Which of the 16 films that contain cobalt reaches a net spin moment per atom of 0.46 μB, within 0.06 μB? We answer this by calculating candidates one at a time with PBEsol in Quantum ESPRESSO.

We start from the density of states near the Fermi level of each candidate, which earlier calculations provide:

| candidate | crystal structure | film | DOS within 0.2 eV of the Fermi level (states/eV per atom) |
|---|---|---|---|
| Co2NiCu2(001) | Immm | 18.6 Å | 1.14 |
| CoCu2(001) | I4/mmm | 16.5 Å | 0.85 |
| FeCoB(110) | Fmmm | 5.3 Å | 0.87 |
| CaCoNiAs2(100) | I-4m2 | 6.0 Å | 0.68 |
| CoPd(10-10) | NiAs type | 6.9 Å | 1.18 |
| SrCo2As2(101) | I4/mmm | 3.7 Å | 0.92 |
| Co2Ni3(001) | Immm | 6.1 Å | 1.06 |
| CoCu3(110) | P4/mmm | 7.0 Å | 0.73 |
| CoNi(11-20) | WC type | 3.7 Å | 1.64 |
| Co2RhRu2(11-20) | R3m | 6.5 Å | 1.41 |
| MnCo(110) | CsCl type | 9.9 Å | 1.19 |
| MnCoAs(100) | P4/nmm | 3.6 Å | 1.15 |
| MnBe2Co(110) | Heusler | 7.4 Å | 0.62 |
| AlCo3Ag2(11-20) | – | 8 Å, Al at the surface | 0.79 |
| FeCo6(11-20) | R-3m | 4.9 Å | 1.16 |
| Co3CuPd2(11-20) | – | 8 Å, Cu at the surface | 1.08 |

For films that contain cobalt, previous results suggest that the density of states near the Fermi level and the net spin moment per atom tend to rise together: a higher density of states near the Fermi level mostly means a larger net spin moment per atom. The search makes use of this.

A first run for Co2RhRu2(11-20) yields 0.64 μB. The target lies lower, so we went to a crystal with a lower density of states near the Fermi level: MnCo(110), at 1.19 states/eV per atom, which gives 2.00 μB. Against the rule of thumb, MnCo(110) takes us further from the target. Clearly the density of states near the Fermi level is not the only factor. Since the value is too high, we picked CaCoNiAs2(100), which has a lower density of states near the Fermi level of 0.68 states/eV per atom. The result is 0.00 μB. The last two results define a straight line that reaches the target at a density of states near the Fermi level of about 0.80 states/eV per atom. Among those left, AlCo3Ag2(11-20) is closest (0.79 states/eV per atom), and its result is 0.84 μB. From a linear estimate through the last two points, the target corresponds to a density of states near the Fermi level near 0.74 states/eV per atom. The closest candidate left is CoCu3(110), at 0.73 states/eV per atom, which yields 0.45 μB. The result lies close enough to 0.46 μB, which makes this crystal the one we wanted. The search ended after five runs.